Finding a crystal with a given Debye temperature among crystals with the rock-salt structure

Our task is to find, among 11 crystals with the rock-salt structure, a crystal with a Debye temperature of 332.89 K, within 20.00 K. Each candidate is calculated in turn with PBE, using GPAW 26.7.0. The table below lists the mean atomic mass of every candidate, which is known in advance.

```
candidate	mean atomic mass (u)
TiP	39.42
GeSe	75.80
PbTe	167.40
NaF	20.99
AgBr	93.89
InN	64.41
PbS	119.63
SrTe	107.61
VC	31.48
YN	51.46
CdS	72.23
```

Within crystals with the rock-salt structure, earlier results show that a lower Debye temperature is mostly found together with a higher mean atomic mass, and we let this guide the choice.

1. For the first candidate, AgBr, the Debye temperature comes to 135.71 K.
2. Since the value is too low, the search turns to a lower mean atomic mass, choosing InN (64.41 u). It gives 479.93 K.
3. A straight line through the last two results puts the target at a mean atomic mass of about 77.00 u. Of the crystals left, GeSe comes nearest, with 75.80 u, and it gives 331.25 K.

This crystal thus meets the target of 332.89 K within the tolerance, and the search is complete after three runs.